The aim is to find the pressure at which the lattice parameter c of Sr2NiIrO6 (I4/m) reaches 7.992 Å, within 0.008 Å. Calculations with PBE in VASP are used to answer this. Runs can be carried out at 0, 4, 8 and 12 GPa, and at no other settings.

The first run, at 0 GPa, gives 8.051 Å.

It is known that pressure usually shortens the lattice parameters. With the current value too high, the search therefore continues at 8 GPa, where the result is 7.937 Å.

The last two runs, joined by a straight line, point to roughly 4.1 GPa. Since 4 GPa is the nearest setting available, it is calculated next and gives 7.990 Å.

This lies within the tolerance, and the search ends.